The question is which biaxial strain in the (100) plane brings the mean nearest-neighbour distance of ZrO2 (Pca2_1) to 2.0491 Å, with a tolerance of 0.0010 Å. It is answered with PBE calculations in Quantum ESPRESSO. Only the following settings can be computed: -3.6, -2.4, -1.2 and 0 %.

The initial run is at 0 %. It gives 2.0759 Å. So far the result is too high. It is known that stretching a crystal usually moves its atoms apart. This points to -2.4 % as the next setting, and it gives 2.0565 Å. A linear estimate based on the last two runs gives roughly -3.3 %. The next run uses -3.6 %, nearest to that, and yields 2.0495 Å. The value falls inside the tolerance, which ends the search.